## Picking a crystal by its density of states near the Fermi level among crystals that contain iridium

We are looking among 10 crystals that contain iridium for one with a density of states near the Fermi level of 0.35 states/eV per atom, give or take 0.02 states/eV per atom. Each candidate is calculated separately with LDA in SIESTA. Before these calculations, the structures had been relaxed with r2SCAN. We already have the mean atomic mass of each candidate, shown below.

| candidate | mean atomic mass (u) |
|---|---|
| IrMo (Pmma) | 144.1 |
| Al2Ir (I4_1/amd) | 82.1 |
| Al4CuIr (I422) | 60.6 |
| CoNi2Ir3Si3 (P3m1) | 93.0 |
| AlIr7 (Fm-3m) | 171.6 |
| Ti2IrSi2 (P4/mbm) | 68.8 |
| PtIr7 (Fmm2) | 192.6 |
| Al6Cu3Ir (P3m1) | 54.5 |
| TiIrSi2 (P2_1/m) | 74.1 |
| Al2RhIr (P4/mmm) | 87.3 |

We can use what is known for crystals that contain iridium. In earlier results, those with a higher mean atomic mass mostly had a higher density of states near the Fermi level, so that is how we pick.

We start with Ti2IrSi2: 0.54 states/eV per atom. Since that is too high, we choose Al6Cu3Ir, with a lower mean atomic mass of 54.5 u, and obtain 0.18 states/eV per atom. From the last two results, a straight line gives a mean atomic mass of about 61.3 u. Closest among the rest is Al4CuIr at 60.6 u, which gives 0.38 states/eV per atom. So here is where the search ends. Going by the results so far and the rule we searched with, the crystal we want should have a mean atomic mass between 54.5 u and 60.6 u. None of the untried candidates falls in that window. The closest we got was Al4CuIr, at 0.38 states/eV per atom.